**Selecting among chlorine-doped crystals by change in volume per atom**

The aim was to identify which of 10 chlorine-doped crystals had a change in volume per atom of 5.561 % within 0.300 %. Candidates were calculated one after the other with r2SCAN in GPAW 26.7.0. Values of the distance to the site's neighbours from earlier calculations were available for all candidates and are given below.

| candidate | crystal structure | defect | mean distance to neighbours (Å) |
|---|---|---|---|
| Cd2HgS3 | I-4m2 | Cl-doped, cell of 30 atoms | 2.79 |
| Ta3NbC4 | P-6m2 | Cl-doped, cell of 32 atoms | 2.57 |
| SiC | wurtzite | Cl-doped, cell of 36 atoms | 2.41 |
| ScAl2InO6 | P-3m1 | Cl-doped, cell of 40 atoms | 2.24 |
| Al2GaF9 | Cmmm | Cl-doped, cell of 24 atoms | 2.18 |
| Cs2Al2As2O7 | Imm2 | Cl-doped, cell of 26 atoms | 2.32 |
| Li2Se | antifluorite | Cl-doped, cell of 48 atoms | 2.74 |
| Ba3HfTi2O9 | Pmm2 | Cl-doped, cell of 30 atoms | 2.48 |
| KMo3Se3 | P6_3/m | Cl-doped, cell of 28 atoms | 2.67 |
| GeSn3O8 | Immm | Cl-doped, cell of 24 atoms | 2.39 |

Earlier results for chlorine-doped crystals showed that those with a larger distance to the site's neighbours mostly had a smaller change in volume per atom. This trend guided the choice of candidates.

The search started with Cl-doped SiC and obtained 3.685 %.

This result was too low, so a crystal with a smaller distance to the site's neighbours was taken next: Cl-doped Cs2Al2As2O7, with 2.32 Å, gave 5.740 %.

This value fell within the tolerance, so the crystal was accepted and the search was concluded.